I want to find, among 12 crystals of space group R3m, one with an effective hole mass of 0.14 mₑ, within 0.03 mₑ. I compute the candidates one after another with HSE06 in VASP. Before starting, I collect the known band gap of each candidate from earlier calculations in a table.

| candidate | band gap (eV) |
|---|---|
| AlGa3Sb3P | 0.69 |
| Li3NbTe3Se | 2.32 |
| Ge3PbTe4 | 0.87 |
| Al3GaSb3P | 1.03 |
| Sn4TeSeS6 | 1.08 |
| CuCSN | 3.55 |
| NbAu3Te3Se | 1.54 |
| ZnAlPS | 3.05 |
| InBN2 | 2.05 |
| ZnAl4As4Se | 2.18 |
| ZnAlPSe | 2.95 |
| InHgPSe | 0.63 |

In earlier results for crystals of space group R3m, the ones with a larger band gap have mostly shown a larger effective hole mass. This guides which candidate I try next.

For the first candidate, Ge3PbTe4, the result is 0.25 mₑ. The last value is too high. I continue with InHgPSe, whose band gap of 0.63 eV is smaller, and get 0.15 mₑ. The result is close enough to 0.14 mₑ, so this crystal is my answer.